The aim is to find, among 8 crystals of three elements, one with a mean nearest-neighbour distance of 2.1305 Å, within 0.0200 Å. Candidates are calculated one after another with MACE-MPA-0 in MACE 0.3.16.

The mean atomic mass is already known for every candidate:

```
candidate  structure  mean atomic mass (u)
Nb6CoCu         Pm-3                  85.0
CoCuPt          P3m1                 105.9
Ta4PBr          P4mm                 139.1
TiPtSi2       P4/mmm                  74.8
Ba4Ti3O10       Cmce                  50.2
Mg3CdO4        P-4m2                  31.2
MoSbN         P4/nmm                  77.2
Sr3MnN3       P6_3/m                  51.4
```

Earlier results for crystals of three elements show that those with a higher mean atomic mass mostly have a larger mean nearest-neighbour distance. This guides the choice of the next candidate. The first calculation, for Mg3CdO4, gives 2.0224 Å. Too low. The search moves to a higher mean atomic mass and takes Ba4Ti3O10 (50.2 u). Its result is 2.1436 Å. This is the crystal the search was aiming for.